Using PBEsol in VASP 6.6.1, runs at several settings of the strain along [1-100] under uniaxial stress are made until the mean nearest-neighbour distance of WSiC2 (R3m) lies within 0.001 Å of 1.931 Å. Calculations are available only at -0.8, 0, +0.8 and +1.6 %.

The first run, at 0 %, gives 1.927 Å. The value so far is too low. Since stretching a crystal usually moves its atoms apart, the next setting is +0.8 %, which gives 1.929 Å. From a linear estimate through the last two points, the target lies at about +1.60 %. The run at the nearest available setting, +1.6 %, gives 1.931 Å. The result lies within the tolerance, so the search stops here.